Determination of the strain along [001] under uniaxial stress required for a given density of Pt2WMo (Pm)

Calculations with PBEsol, carried out in VASP, are used to find the strain along [001] under uniaxial stress at which Pt2WMo (Pm) has a density of 18.20 g/cm³, to within 0.02 g/cm³. At settings other than 0, +1.5, +3 and +4.5 %, no runs could be done.

A first run is made at 0 %. It gives 18.46 g/cm³. It is known that stretching a crystal usually lowers its density. With the current value too high, the search therefore moves to +1.5 %, where the result is 18.35 g/cm³. A straight line through the last two runs reaches the target at about +3.5 %. The nearest available setting is +3 %, which gives 18.25 g/cm³. The change was in the right direction but insufficient, so the setting is moved further to +4.5 %. This gives 18.17 g/cm³. The target of 18.20 g/cm³ falls between the results for +3 % and +4.5 %, two adjacent settings, and outside the tolerance of both. The result for +4.5 %, 18.17 g/cm³, is the closer. Connecting the two results by a straight line gives about +3.9 % as the point where the target is reached.

The runs are summarized below in the order in which they were performed.

| strain (%) | density (g/cm³) |
|---|---|
| 0 | 18.46 |
| 1.5 | 18.35 |
| 3 | 18.25 |
| 4.5 | 18.17 |